The target was a density of 5.494 g/cm³ for Cs2SnPbI6 (P4/m), with a tolerance of 0.050 g/cm³, and the setting to find was the pressure. All runs used LDA in VASP. Runs were possible at 0, 2, 4 and 6 GPa and at no other settings.

The first run, at 6 GPa, gave 6.141 g/cm³. With the result too high, I used the fact that pressure raises the density to pick the side of the next step. 4 GPa gave 5.860 g/cm³. A straight line through the last two runs reached the target at about 1.4 GPa. The nearest available setting was 2 GPa, which gave 5.518 g/cm³. That matched the target of 5.494 g/cm³ within the tolerance, so I stopped.